Finding a suitable minimum direct gap among crystals that contain beryllium

In this example we search 10 crystals that contain beryllium for one with a minimum direct gap of 1.568 eV, within 0.200 eV. Each candidate's minimum direct gap is calculated in turn with HSE06@PBE in GPAW. The crystal structures used here had already been relaxed with PBEsol, which is a different method. The following table gives the mean atomic mass of each candidate. These values are already known.

| candidate | mean atomic mass (u) |
|---|---|
| CaBe2As2 (P-3m1) | 41.59 |
| LiBeP (P4/nmm) | 15.64 |
| Be2C (antifluorite) | 10.01 |
| Be3CdF8 (C2/m) | 24.29 |
| BeCd3O4 (I-42m) | 51.28 |
| Be2CdN2 (P-3m1) | 31.69 |
| Zn2Be2Te3S (Cm) | 70.46 |
| ZnBeTe2 (P3m1) | 82.40 |
| BeCd3O4 (P3m1) | 51.28 |
| MgBeO2 (P3m1) | 16.33 |

Among crystals that contain beryllium, a higher mean atomic mass has mostly gone with a smaller minimum direct gap in earlier results, and this helps us decide what to try next. We begin with CaBe2As2, which gives a minimum direct gap of 2.283 eV. Too high. Following the rule of thumb, we move to a higher mean atomic mass and try BeCd3O4 (I-42m) (51.28 u), which gives 1.733 eV. This is close enough, so this crystal is our answer after two runs.